### Setting share of K replaced by Cs to reach a given maximum zone-centre vibration frequency in KBr (CsCl type)

Target: maximum zone-centre vibration frequency of KBr (CsCl type) at 93 cm⁻¹ ± 2 cm⁻¹. Variable: share of K replaced by Cs. Method PBE, program VASP. Runs are available only at 0, 25, 50, 75 and 100 %.

First run at 100 % gives 70 cm⁻¹.

Result of the first run is below the target. That run already sat at the limit of the range, so the search can only move one way. 50 % gives 93 cm⁻¹. The result is close enough to 93 cm⁻¹. Search ends.